**Finding the strain along [11-20] under uniaxial stress that gives InAgO2 (R-3m) a chosen volume per atom**

Which strain along [11-20] under uniaxial stress gives InAgO2 (R-3m) a volume per atom of 14.546 Å³, to within 0.010 Å³? PBEsol runs in VASP 6.6.1 settle this. The accessible settings are limited to -3, -2, -1 and 0 %.

First run: 0 %, giving 14.658 Å³.

So far the value is too high, and stretching a crystal usually gives it more volume. Hence the next run uses -2 %. Result: 14.514 Å³.

The target lies between the results at -2 % and 0 %, so the next run is at -1 %. It gives 14.587 Å³.

Result: no setting qualifies. The neighbours -2 % and -1 % bracket 14.546 Å³ without reaching the tolerance. -2 % is nearer, with 14.514 Å³. On a straight line between them, 14.546 Å³ is reached at about -1.6 %.

The runs above, listed in the order in which they were carried out:

```
strain (%)  volume per atom (Å³)
0                         14.658
-2                        14.514
-1                        14.587
```